At which pressure does Mg2GeSnO6 (R3) have a mean nearest-neighbour distance of 1.935 Å, to within 0.001 Å? We address this with rigid-ion Morse calculations in LAMMPS. Runs were possible only at the settings 0, 2, 4 and 8 GPa.

Run one is at 0 GPa, with a result of 1.937 Å.

The value obtained so far is too high. Since pressure usually brings the atoms closer together, the search moves to 4 GPa. This run gives 1.926 Å.

Since the target falls between the values at 0 GPa and 4 GPa, we run at 2 GPa. This gives 1.931 Å.

Between 0 GPa and 2 GPa there is no further setting to try. The target of 1.935 Å falls between their results, yet neither is close enough. Of the two, 0 GPa comes closest with 1.937 Å. A straight line through both results crosses the target at roughly 0.7 GPa.